**Matching a target effective electron mass within a set of crystals that contain magnesium**

The task is to identify, among 9 crystals that contain magnesium, a crystal whose effective electron mass equals 0.17 mₑ within 0.01 mₑ. Calculations are performed with PW91 in FLEUR for one candidate at a time. All calculations start from crystal structures that had been relaxed beforehand with PBE.

For each candidate, the band gap is already known from previous calculations, as the table shows.

```
candidate	structure	band gap (eV)
MgZn3Se4	P-43m	1.39
Mg2SiGeO6	R3	4.42
Mg3ZnSe4	P-43m	2.06
Mg2HfGeO6	R3	3.76
MgTe	wurtzite	2.36
MgPbTeSe	R3m	0.57
MgO	rock salt	4.49
MgF2	rutile	6.86
MgH2	rutile	3.75
```

Earlier results for crystals that contain magnesium show that those with a larger band gap mostly also have a larger effective electron mass, and this guides the choice of the next candidate.

For MgF2, with which the search opens, the result is 0.53 mₑ. Because the last result is too high, we move to MgTe, whose band gap of 2.36 eV is smaller. The calculation yields 0.17 mₑ. The crystal therefore matches the target within the tolerance and is the one the search was looking for.